### Volume per atom of Ir (hcp) as a function of pressure

The task for Ir (hcp) is to find the pressure that brings its volume per atom to 13.66 Å³, within 0.03 Å³, using PBEsol calculations in ABINIT 10.8.3. Of all possible settings, only 0, 5, 10, 15 and 20 GPa can be used in a run.

Starting point 0 GPa yields 14.15 Å³. With the value too high and the fact that pressure lowers the volume per atom, 5 GPa is the next setting to run. It yields 13.97 Å³.

A straight line through the last two runs reaches the target near 13.6 GPa. The nearest available setting is 15 GPa, which gives 13.65 Å³. That is within tolerance, so the search stops here.

Every run mentioned above appears in the table below, in run order.

| pressure (GPa) | volume per atom (Å³) |
|---|---|
| 0 | 14.15 |
| 5 | 13.97 |
| 15 | 13.65 |